Selection of a crystal by mean nearest-neighbour distance from crystals of space group I-42d

The search concerns 8 crystals of space group I-42d, of which one with a mean nearest-neighbour distance of 2.62 Å (within 0.03 Å) is wanted. Each mean nearest-neighbour distance is calculated separately with PBE in SIESTA 5.4.2.

The mean atomic mass of each candidate is already known and is listed below.

| candidate | mean atomic mass (u) |
|---|---|
| NaPN2 | 20.49 |
| Ga2BiSb | 117.55 |
| InCuSe2 | 84.08 |
| La2CdS4 | 74.07 |
| Zr2HfN4 | 59.57 |
| CdBi2S4 | 94.09 |
| Sc2CdS4 | 47.22 |
| SnO2 | 50.24 |

Earlier results for crystals of space group I-42d indicate that a higher mean atomic mass mostly comes with a larger mean nearest-neighbour distance, and the candidates are chosen with this in mind.

SnO2 is calculated first and yields 2.01 Å.

The result falls short of the target, and a candidate with a higher mean atomic mass is therefore chosen, namely CdBi2S4 (94.09 u). It yields 2.66 Å.

From a linear estimate through the last two results, the target corresponds to a mean atomic mass of about 91.39 u. The closest remaining candidate is InCuSe2, with 84.08 u, which yields 2.51 Å.

The search ends without a match. The mean atomic mass of the wanted crystal is placed between 84.08 u and 94.09 u by the results so far and by the rule that guided the search. None of the candidates not yet tried lies in that range. Closest was CdBi2S4, at 2.66 Å.